Among 14 crystals that contain indium, which one reaches a volume per atom of 28.7 Å³, to within 0.7 Å³? Candidates are calculated one by one with CHGNet 0.3.0+D3(BJ) in the chgnet package.

The following table gives the known mean atomic mass for every candidate.

| candidate | structure | mean atomic mass (u) |
|---|---|---|
| In2O3 | R-3c | 56 |
| InS | P-6m2 | 73 |
| Cs2InSbBr6 | Fm-3m | 98 |
| GaIn3P4 | R3m | 67 |
| Ba3In2O6 | I4/mmm | 67 |
| InSe | P-6m2 | 97 |
| AlGa4InN6 | Cm | 42 |
| In2SeS | P-3m1 | 85 |
| InS | R3m | 73 |
| Sc2InN3 | C2/m | 41 |
| ScInCu2O4 | P-31m | 44 |
| In6As5N | P31m | 90 |
| CuInS2 | I-42d | 61 |
| AlInP2 | R3m | 51 |

Earlier results for crystals that contain indium show that those with a higher mean atomic mass mostly have a larger volume per atom. This guides the choice of the next candidate. The calculation for Cs2InSbBr6, the first candidate, gives 39.1 Å³. Since the value is too high, a lower mean atomic mass is needed. InS (P-6m2) has 73 u and gives 26.1 Å³. The result is below the target. I turn to a crystal with a higher mean atomic mass, In2SeS (85 u), which gives 27.7 Å³. The last two results, on a straight line, call for a mean atomic mass near 93 u. In6As5N comes closest with 90 u and gives 25.7 Å³. In6As5N does not follow the rule of thumb: its result moved away from the target. So mean atomic mass is not the whole story. The search goes on. Since the value is too low, a higher mean atomic mass is needed. InSe has 97 u and gives 29.1 Å³. This is the crystal that was looked for, so the search ends here.